# Screening crystals of space group I4mm by minimum direct gap

The target was a minimum direct gap of 3.759 eV, within 0.100 eV, among 11 crystals of space group I4mm. Calculations used PBE0@PBE in GPAW 26.7.0, one candidate at a time. The calculations used structures relaxed beforehand with PBE.

For all candidates, the mean atomic mass was known beforehand:

```
candidate     mean atomic mass (u)
Rb6PbO5                         67
CaYAlO4                         31
BaLaGaO4                        59
Cs2InBiBrCl5                    85
CaYGaO4                         38
CaLaAlO4                        39
Na6PbO5                         35
SrLaInO4                        58
TaSbO5                          55
RbKHgO2                         71
BaLaInO4                        65
```

For crystals of space group I4mm, earlier results indicated that the minimum direct gap was mostly smaller when the mean atomic mass was higher. Candidates were picked on that basis.

Candidate 1, BaLaInO4, gave a minimum direct gap of 5.772 eV. Since the value exceeded the target, RbKHgO2 was chosen for its higher mean atomic mass of 71 u. Its result was 4.292 eV. Too high. A higher mean atomic mass was sought, and Cs2InBiBrCl5, at 85 u, gave 2.559 eV. The search ended without a match. Based on the results so far and the rule that guided the search, the wanted crystal was expected to have a mean atomic mass between 71 u and 85 u, but no untried candidate fell in that range. The closest result was that of RbKHgO2, at 4.292 eV.